This section looks for the share of Te replaced by S that gives CdCu2SnTe4 (I-42m) a lattice parameter c of 12.26 Å, allowing a tolerance of 0.02 Å. The calculations were carried out with PBEsol in GPAW. In practice, runs were possible at the following settings and no others: 0, 6.25, 12.5 and 25 %.

A first run was made at 12.5 %, and the result is 12.06 Å. The result is too low, and a second point is needed to know which way to go. At 6.25 % the value is 12.14 Å. The value moved towards the target without reaching it, so 0 % was tried next and gives 12.26 Å. The result at 0 %, 12.26 Å, meets the target of 12.26 Å, and the search was complete after three runs.